The aim is to find, among 11 crystals of space group R3m, a crystal whose mean nearest-neighbour distance is 2.39 Å within 0.03 Å. Each candidate is calculated in turn with r2SCAN in VASP.

Already available for each candidate is its mean atomic mass, as follows.

| candidate | mean atomic mass (u) |
|---|---|
| Ge2SnPb5C2 | 132.40 |
| AlAgSe2 | 73.20 |
| AlGa3Sb3P | 79.05 |
| Ge3C | 57.48 |
| NbW3C3 | 97.21 |
| AlIn4As5 | 86.09 |
| Al2Ga3As5 | 63.77 |
| K2TaNbO6 | 44.80 |
| TlGeI3 | 131.54 |
| MgTe | 75.95 |
| GeSnTeS | 87.75 |

Earlier results for crystals of space group R3m link mean atomic mass and mean nearest-neighbour distance: where the mean atomic mass is higher, the mean nearest-neighbour distance is mostly larger. This rule guides the search.

The first calculation, for MgTe, gives 2.80 Å. That is too high, so a crystal with a lower mean atomic mass comes next: K2TaNbO6, with 44.80 u. It gives 2.10 Å. Linear estimate from the last two results: a mean atomic mass of about 57.71 u. The closest remaining candidate is Ge3C, at 57.48 u, giving 2.13 Å. That is too low, so a crystal with a higher mean atomic mass comes next: AlAgSe2, with 73.20 u. It gives 2.41 Å. This crystal is the one that was looked for, so the search ends here.